Tuning ZnTe (zinc blende) to a wanted minimum direct gap by varying the thickness of a film with (110) faces

The question is at which thickness of a film with (110) faces the minimum direct gap of ZnTe (zinc blende) reaches 1.90 eV, within 0.04 eV. I answered it with RPBE calculations in GPAW 26.7.0. The crystal structures were relaxed beforehand with PBEsol, not with the method used for these values. Only the following settings are available for the runs: 4.3, 8.6, 12.9 and 17.2 Å.

Starting at 17.2 Å, the run gives 1.81 eV. Too low on the first try, and that try was already at one end of the range. So the remaining candidates all lie on one side, and the next run uses 12.9 Å, giving 1.90 eV. That meets the target within the tolerance, and the search ends here.